Here's the question. At what strain along [010] under uniaxial stress does the volume per atom of Zn2CdHgTe4 (Cm) reach 33.294 Å³, within 0.020 Å³? We answer it with PBE calculations in VASP 6.6.1. The choices are 0, +1, +2 and +3 %. Those are the only settings we can run.

The first run is at +1 %, and it gives 33.049 Å³. So far the value is too low. We know that stretching a crystal usually gives it more volume. So the next setting is +2 %. It gives 33.179 Å³. A linear estimate from the last two runs says about +2.9 %. Closest available is +3 %. It gives 33.294 Å³. Close enough to 33.294 Å³. We can stop.